The aim of this part of the work was to locate the biaxial strain in the (11-20) plane for which the in-plane stress of Ti3Ta3Al2C4 (P-3m1) equals 6.1 GPa within a tolerance of 0.7 GPa. The calculations were carried out with PBE in GPAW 26.7.0. Since runs are possible only at -1.6, -0.8, +0.8 and +1.6 %, the answer is restricted to these values.

The first calculation, at +0.8 %, gives 3.2 GPa. It is known that more stretching needs more tensile stress. As the current result was too low, this pointed to +1.6 % as the next setting, and the run there gave 6.2 GPa. This value lies within the tolerance, so the search was complete after two runs. An interpolation between the calculated points places the exact value of 6.1 GPa at approximately +1.573 %.